Target for TiN (rock salt): a density of 6.065 g/cm³, within 0.090 g/cm³. I vary the share of Ti replaced by Zr and calculate each setting with PET-OMAD-S in UPET. My calculations are restricted to 0, 25, 50, 75 and 100 %, so the answer has to come from those runs.

At 0 % the first run gives 5.536 g/cm³.

My first run was at one end of the range of settings, and its value came out too low. That leaves only settings on one side, so I ran 50 % next. It gives 6.513 g/cm³.

A straight line through the last two runs reaches the target at about 27 %. The nearest available setting is 25 %, which gives 6.025 g/cm³.

That is within the tolerance, so I stop here after three runs.